## Target shear modulus: a search through crystals that contain sodium

Goal: among 12 crystals that contain sodium, a crystal with a shear modulus of 30 GPa (within 3 GPa). Each candidate was run singly with SevenNet-0 in SevenNet.

For each candidate the formation energy had been calculated before. The table gives these values.

```
candidate   structure  formation energy (eV/atom)
NaLaCd4P4        P2/m                       -0.51
NaBiTeSe          R3m                       -0.66
Na2V3Cl8         R-3m                       -1.44
NaNb2AgO6          R3                       -2.13
NaLaSn2O6      P4/mmm                       -2.10
Na2Ag2TeSe       P4mm                       -0.59
KNaGa2O4           P1                       -1.75
Na5LiF6         P-3m1                       -2.72
NaLaHf2O6      P4/mmm                       -3.29
BaNaTa2O6      P4/mmm                       -2.80
Na2Li2I2O      I4/mmm                       -1.41
NaNO3            R-3c                       -1.00
```

Guide for the choice: in earlier results for crystals that contain sodium, those with a higher formation energy mostly had a lower shear modulus. The search began with Na2Ag2TeSe. Result: 10 GPa. Below target, so the search went to Na2V3Cl8, whose formation energy of -1.44 eV/atom is lower. Result: 7 GPa. Against the rule of thumb, the value for Na2V3Cl8 moved further from the target. So the formation energy was not the only factor, and the search continued. Result too low. Moved to a lower formation energy with NaNb2AgO6 (-2.13 eV/atom): 30 GPa. That matched the target of 30 GPa within the tolerance, and the search among crystals stopped here.